The question considered here is the biaxial strain in the (001) plane at which ZnO (rock salt) attains a minimum direct gap of 1.688 eV, with a tolerance of 0.020 eV. Calculations with PBE, carried out in FLEUR, are used to answer it. Calculations are available only at 0, +1.5, +3 and +4.5 %.

Initially, a run is made at 0 %. It returns 1.948 eV.

A value that is too high at the very edge of the range leaves only one direction open. Accordingly, +3 % is tried next, with a result of 1.697 eV.

With this result inside the tolerance, the search is complete after two runs.